For In2AsN (R3m), we ask which share of In replaced by Sn gives a lattice parameter c of 19.6748 Å, with a tolerance of 0.0200 Å, and answer it with PET-MAD-S 1.6 runs in UPET. Runs can be performed at 0, 7.14, 12.5 and 25 %, but not at any intermediate setting.

The first calculation, at 7.14 %, yields 19.6022 Å. The result falls short of the target, and with one point the direction is unclear. At 25 % we obtain 19.3278 Å. A straight line through the last two runs reaches the target at about 2.4 %. The nearest available setting, 0 %, gives 19.6722 Å. This lies within the tolerance, which completes the search.